The task is to find, among 14 crystals that contain cadmium, a crystal whose effective electron mass is 0.26 mₑ to within 0.02 mₑ. Each candidate is calculated separately using Quantum ESPRESSO with PBEsol. For each candidate, the band gap from earlier calculations is listed below.

\begin{tabular}{lr}
\hline
candidate & band gap (eV) \\
\hline
Cd2Pb2TeSeS2 (Amm2) & 0.6 \\
CsCdF3 (cubic perovskite) & 3.2 \\
Cd5Te2Se2S (Imm2) & 0.4 \\
Zn2Cd3Se2S3 (R3m) & 1.0 \\
Mg3CdF8 (Cmmm) & 4.8 \\
MgZn2CdSe4 (Pm) & 1.1 \\
Be4CdSe2S3 (R3m) & 2.0 \\
Be2Cd4Te5Se (Pmm2) & 0.9 \\
CdPb4Te4S (R3m) & 0.4 \\
Cd3Se2S (Imm2) & 0.6 \\
ZnCdSnTe3 (P3m1) & 0.5 \\
Mg2CdO3 (R3) & 1.5 \\
ZnCd3Se4O12 (P-1) & 3.2 \\
ZnIn4CdS8 (F-43m) & 1.1 \\
\hline
\end{tabular}

Earlier results for crystals that contain cadmium indicate that the effective electron mass tends to be larger when the band gap is larger, so I chose candidates with this in mind.

First I calculated CdPb4Te4S, and the effective electron mass is 0.16 mₑ. The value is below the target. I therefore chose MgZn2CdSe4, with its larger band gap of 1.1 eV, and got 0.10 mₑ. Against the rule of thumb, MgZn2CdSe4 took the result further from the target. The band gap is clearly not the only factor, and the search goes on. Since the result is too low, I moved to Be4CdSe2S3, whose band gap is larger at 2.0 eV. The result is 0.42 mₑ. A straight line through the last two results puts the target at a band gap of about 1.6 eV. Of the remaining candidates, Mg2CdO3 comes nearest (1.5 eV), and it gives 0.26 mₑ. This is the crystal I was looking for, so the search ends after four runs.